### Pressure and the lattice parameter b of GeSn2C (Pmn2_1)

For GeSn2C (Pmn2_1), the question was at which pressure its lattice parameter b would equal 7.9377 Å, within 0.0040 Å. It was answered with PBEsol calculations run in VASP. Only 0, 1, 2 and 3 GPa were available as settings for the runs.

The starting point was 0 GPa, where the value came out as 7.9930 Å. The value so far was too high. Since pressure usually shortens the lattice parameters, the next run used 1 GPa, which gave 7.9655 Å. A linear estimate from the last two runs put the target at about 2.0 GPa, so the next run was at 2 GPa, the closest setting available. It gave 7.9401 Å. Since this lay within the tolerance, the search was complete.